# Search of crystals of space group R-3c for a set value of lattice parameter c

Among 8 crystals of space group R-3c, one with a lattice parameter c of 14.1637 Å is wanted, to within 0.1000 Å. The lattice parameter c is obtained for each candidate in turn with HSE06, using the unnamed code. Each candidate is listed below together with its mean atomic mass, which is already known.

```
candidate  mean atomic mass (u)
ScGaO3                     32.5
SrSnO3                     50.9
Y2O3                       45.2
LaGaO3                     51.3
CuAg2Sn3                  105.9
In2S3                      65.2
Gd2O3                      72.5
YGaO3                      41.3
```

Earlier results for crystals of space group R-3c show that those with a higher mean atomic mass mostly have a larger lattice parameter c. This trend, which holds for crystals of space group R-3c, guides the choice of candidates. For In2S3, the first candidate, the lattice parameter c comes out at 17.6679 Å. Since the result exceeds the target, ScGaO3 is chosen next for its lower mean atomic mass of 32.5 u. Its value is 12.8680 Å. A linear estimate from the last two results places the target at a mean atomic mass of about 41.3 u. The nearest remaining candidate is YGaO3, at 41.3 u, which yields 12.8994 Å. This is too low, so the next candidate has a higher mean atomic mass: LaGaO3, with 51.3 u. It gives 13.3190 Å. The search ends here without a result. By the rule applied and the data gathered, the mean atomic mass of the wanted crystal ought to lie between 51.3 u and 65.2 u. No remaining candidate has a value in this window. The closest approach was 13.3190 Å, for LaGaO3.